## Ti4In2CN (P-3m1): adjusting strain along [11-20] under uniaxial stress to reach a given density

The aim is to find the strain along [11-20] under uniaxial stress at which Ti4In2CN (P-3m1) has a density of 6.17 g/cm³ to within 0.01 g/cm³, using MACE-MPA-0 in MACE 0.3.16. The settings open to us are limited to -3, -1.5, 0, +1.5 and +3 %.

A first calculation at 0 % yields 6.22 g/cm³. Stretching a crystal usually lowers its density, as is well established. With the value too high, the search moves to +3 % and obtains 6.13 g/cm³. Drawing a straight line through the last two results suggests about +1.7 %. The nearest setting we can use is +1.5 %, giving 6.17 g/cm³. This is close enough to 6.17 g/cm³, and the search ends after three runs.